Which shear strain between [001] and [010] gives Si3GeC4 (Cm) a minimum direct gap of 2.648 eV, within 0.007 eV? We find out by calculation with PBEsol in GPAW 26.7.0. Runs are available only at 0, +1.5, +3 and +4.5 %.

The first run, at 0 %, gives 2.675 eV.

The search starts at the edge of the range of settings. That first value is already too high. So every remaining candidate lies on one side. Next comes +1.5 %. The result is 2.647 eV. The result is close enough to 2.648 eV. The search is complete after two runs.